At what biaxial strain in the (0001) plane does the density of Hf6CoBi2 (P-62m) come to 13.607 g/cm³ (within 0.040 g/cm³)? To find out, we ran PBE calculations in GPAW. The available settings are -3, -1.5, 0, +1.5 and +3 %, and no others can be run.

Our first run is at 0 %, with a result of 13.221 g/cm³. Running -1.5 % next gives 13.432 g/cm³. The choice of side comes from the fact that stretching a crystal usually lowers its density, and the value before it was too low. Drawing a straight line through the last two results puts the target near -2.7 %. We run the closest setting, -3 %, and get 13.633 g/cm³. With that, the result is inside the tolerance and no further runs are needed.